# Mo4TeSe4S3 (Cm): strain along [010] under uniaxial stress required for a specified minimum direct gap

The minimum direct gap of Mo4TeSe4S3 (Cm) depends on the strain along [010] under uniaxial stress, and r2SCAN+D3(BJ) runs in VASP 6.6.1 are used to find where it reaches 1.061 eV, within 0.007 eV. Runs are available only at the following settings: -1.6, -0.8, 0, +0.8 and +1.6 %.

The initial run is made at 0 % and gives 1.138 eV. This is too high, and one run does not show which way to go. A second run at +0.8 % gives 1.101 eV.

Drawing a straight line through the last two results puts the target near +1.66 %. The next run uses +1.6 % and gives 1.066 eV. With this result inside the tolerance, the workflow finishes after three runs.